**A crystal with the chosen density among crystals that contain vanadium**

Goal: a density of 4.218 g/cm³, within 0.100 g/cm³, among 14 crystals that contain vanadium. The density comes from PBEsol calculations in VASP, one candidate at a time. Each candidate's mean atomic mass is already available and appears in the table below.

\begin{tabular}{lr}
\hline
candidate & mean atomic mass (u) \\
\hline
TiV3O8 (C222) & 27.39 \\
Hf2NbVO8 (Cmm2) & 52.40 \\
Mg4Sc2NbVSb4 (C222) & 68.17 \\
VCoSi2 (Pmmm) & 41.51 \\
TaNb2VN4 (P-6m2) & 59.22 \\
V3Sb2Se3 (P-62m) & 79.16 \\
V3Si (P6\_3/mmc) & 45.23 \\
VPbS3 (cubic perovskite) & 70.86 \\
VCoGe (half-Heusler) & 60.84 \\
NbVO5 (Cm) & 31.98 \\
ZrV3O8 (C2/m) & 31.00 \\
V2GeSnH2 (Pmm2) & 49.21 \\
VPbO4 (Cmmm) & 53.69 \\
Ta3VSe10 (P-4) & 98.82 \\
\hline
\end{tabular}

Earlier results for crystals that contain vanadium show that those with a higher mean atomic mass mostly have a higher density. This guides the choice of the next candidate.

The calculation for V2GeSnH2, the first candidate, gives 7.213 g/cm³. That is too high, so the next candidate should have a lower mean atomic mass: TiV3O8, with 27.39 u. It gives 4.212 g/cm³. This is the crystal that was looked for, so the search ends here.